This search varies the strain along [010] under uniaxial stress for Ge8Te3Se4S (Pm). The target is a band gap of 0.639 eV, give or take 0.010 eV. The calculations use rev-vdW-DF2 in Quantum ESPRESSO. The runs are limited to 0, +1.5, +3 and +4.5 %.

At 0 %, the first run yields 0.430 eV. The first run at an extreme setting gave a value that was too low. This leaves settings on one side only. We therefore try +1.5 %. The result is 0.499 eV. By a linear estimate, the target lies at about +4.5 %. The next run is at +4.5 %, the nearest available setting. It yields 0.644 eV. This result meets the target. The search stops after three runs.